**A search of crystals of space group Cm for a given maximum zone-centre phonon frequency without LO shift**

Among 10 crystals of space group Cm, which has a maximum zone-centre phonon frequency without LO shift of 244.6 cm⁻¹, within 20.0 cm⁻¹? We calculate the maximum zone-centre phonon frequency without LO shift for one candidate after another with PET-OMat-S in UPET.

The bulk modulus of each candidate is known from earlier calculations and is listed below.

```
candidate    bulk modulus (GPa)
In4SbAs2P                  46.1
Mg3Cd3Te5Se                35.9
W2MoSi5Ge                 202.3
Si9SnC2                    99.2
Sc3CoBC3                  164.1
Si2Ge5Sn5                  47.9
Ni3Sn3Sb                  100.0
Ga5Sb4As                   46.1
Ni5Pt3Si8                 169.1
W3Mo2N5                   357.1
```

For crystals of space group Cm, earlier results indicate that the maximum zone-centre phonon frequency without LO shift is mostly higher where the bulk modulus is higher. The choice of candidates follows this trend.

1. Start with Ni5Pt3Si8. The result is 405.9 cm⁻¹.
2. This result is too high. A crystal with a lower bulk modulus is tried next. That is Ni3Sn3Sb, with a bulk modulus of 100.0 GPa. It gives 240.5 cm⁻¹.

Since this agrees with the target 244.6 cm⁻¹, the crystal sought has been found.